We sought which of 12 crystals that contain nitrogen has a Young's modulus of 159 GPa, within 6 GPa, calculating the Young's modulus one candidate at a time with SevenNet-0 in SevenNet. From earlier calculations, the volume per atom is available for all candidates. These values are listed below.

| candidate | structure | volume per atom (Å³) |
|---|---|---|
| La3Si2N3O4 | I-4m2 | 12.026 |
| Ti4Ga2CN | P-3m1 | 13.493 |
| YGa4N5 | R-3m | 10.815 |
| EuSnAsN | P3m1 | 23.378 |
| Ti2NClF2 | Pmmm | 13.659 |
| Y3InN4 | R-3m | 14.405 |
| Zr2Hf2TiAlN6 | C2 | 11.240 |
| HfTa2Nb3N6 | Cm | 11.066 |
| ScInN2 | P4/nmm | 12.222 |
| La2Sc4GaInN8 | Cmmm | 13.246 |
| Ti5Cr2N7 | C2/m | 9.413 |
| TiMoCN | Cm | 10.945 |

Since earlier results for crystals that contain nitrogen show that a larger volume per atom mostly goes with a lower Young's modulus, the candidates are chosen with this in mind. For the first candidate, Ti2NClF2, the calculation gives 141 GPa. Since the result falls short of the target, we moved to a smaller volume per atom and calculated ScInN2 (12.222 Å³), obtaining 235 GPa. A linear estimate from the last two results places the target near a volume per atom of 13.384 Å³. The closest remaining candidate is Ti4Ga2CN, with 13.493 Å³. It gives 164 GPa. The search therefore ends with this crystal, which is the one that was sought.